Candidates: 10 crystals that contain oxygen. Target: a volume per atom of 11.1 Å³, within 0.2 Å³. Method PBE, code unnamed, one candidate per run.

Known values of mean atomic mass for the candidates:

```
candidate   structure  mean atomic mass (u)
AlAgO2       P6_3/mmc                 41.71
NaLiCu2O4         P-1                 27.63
ZnCuSn2O6          R3                 46.23
MoO3           P4/nmm                 35.99
Ca3ZnCu2O6       P2/m                 34.06
BaCuAgO2         C2/c                 68.15
HfTi2MoO8        Cmm2                 41.51
NdCuO2       I4_1/amd                 59.95
HfSi3O8          P2/m                 32.56
PbTiO3         I4/mcm                 60.61
```

The choice follows a trend seen in earlier results for crystals that contain oxygen: where the mean atomic mass is higher, the volume per atom is mostly larger.

The first candidate is Ca3ZnCu2O6, with a calculated volume per atom of 12.2 Å³. Since the value is above the target, a candidate with a lower mean atomic mass follows: NaLiCu2O4, at 27.63 u. Result: 11.1 Å³. It matches the target of 11.1 Å³. Search complete after two runs.